Si3C (P3m1): adjusting biaxial strain in the (0001) plane to reach a required strain normal to the plane

We seek the biaxial strain in the (0001) plane for which the calculated strain normal to the plane of Si3C (P3m1) equals -0.4 % within 0.1 %. All runs use SevenNet-0 in SevenNet 0.13.0. Only the settings -1, -0.5, +0.5 and +1 % can be computed.

The search starts at -0.5 %. The result there is 0.4 %. The value so far is too high. Since a crystal that is stretched in a plane usually gets thinner across it, the next setting is +0.5 %, which gives -0.4 %. This meets the target of -0.4 % within the tolerance. The search is complete.